The task is to find the shear strain between [001] and [110] at which Li2O (antifluorite) has an energy of the first bright exciton of 6.097 eV. A deviation of 0.005 eV is allowed. Each run uses HSE06+BSE in VASP 6.6.1. These calculations start from structures relaxed with r2SCAN. The runs are limited to 0, +2.25, +4.5 and +6.75 %.

We begin with 0 %. This gives 6.199 eV. The first run was made at an extreme setting. Its result was too high. That leaves only the settings on one side. The next choice is +4.5 %, which gives 6.146 eV. The last two runs give a linear estimate of about +8.7 %. The nearest available setting is +6.75 %. There we get 6.098 eV. This result matches 6.097 eV within the tolerance. So the search is complete.